The task: find one of 13 crystals of space group P-6m2 whose mean nearest-neighbour distance is 2.5126 Å, within 0.0200 Å. We calculate candidates one by one with PBEsol in the unnamed code. We already know the mean atomic mass for each candidate:

| candidate | mean atomic mass (u) |
|---|---|
| TaNb7N8 | 58.96 |
| Ti3Fe3Sn2 | 68.57 |
| ZnIn2SnO6 | 50.97 |
| InCu2Ag | 87.45 |
| Ir4SiGe | 144.93 |
| Y2AlCoO6 | 35.97 |
| Zn2PI | 72.16 |
| Ni3Cu3Sn2 | 75.52 |
| Nb2MoN3 | 53.96 |
| TaWSi2 | 105.24 |
| HfNbC2 | 73.85 |
| Mo2PN | 59.22 |
| TaWN2 | 98.20 |

For crystals of space group P-6m2, earlier results link the two properties: when the mean atomic mass is higher, the mean nearest-neighbour distance is mostly larger. We choose candidates with this in mind.

Candidate one is Y2AlCoO6. The calculation gives 1.9374 Å.

The result lies below the target. The next candidate needs a higher mean atomic mass. We take TaWN2 (98.20 u) and get 2.1909 Å.

This is too low. So we pick a crystal with a higher mean atomic mass: Ir4SiGe, with 144.93 u. It gives 2.5090 Å.

That matches the target of 2.5126 Å, and we stop here after three runs.